Among 10 crystals of space group P-43m, a crystal with an elastic constant C11 of 121.2 GPa ± 8.0 GPa is sought. Candidates are calculated one after another using MACE 0.3.16 at the MACE-MPA-0 level.

The volume per atom of each candidate is known from earlier calculations and is listed below.

| candidate | volume per atom (Å³) |
|---|---|
| NaSrIn3P4 | 28.35 |
| Zn4TeSe3 | 25.26 |
| TiNb3O8 | 10.79 |
| Zr4CoIr3Sb4 | 20.59 |
| Na3CuBr4 | 32.67 |
| Al4Sb3As | 28.10 |
| Al4As3P | 22.65 |
| NaHfCu3Se4 | 24.23 |
| Ga3In5Ir4 | 20.40 |
| Mg3Cu3As4 | 20.27 |

In earlier results for crystals of space group P-43m, the volume per atom and the elastic constant C11 mostly move in opposite directions: a larger volume per atom goes with a lower elastic constant C11. This trend is used in selecting the next candidate.

Starting with NaHfCu3Se4, a value of 68.4 GPa was obtained.

As the last result is too low, Zr4CoIr3Sb4, with a smaller volume per atom (20.59 Å³), was calculated next and gave 262.7 GPa.

Joining the last two results by a straight line, the target corresponds to a volume per atom of approximately 23.24 Å³. The calculation for Al4As3P, the nearest remaining candidate at 22.65 Å³, gave 121.5 GPa.

The result lies within the tolerance, and the crystal is taken as the one that was looked for.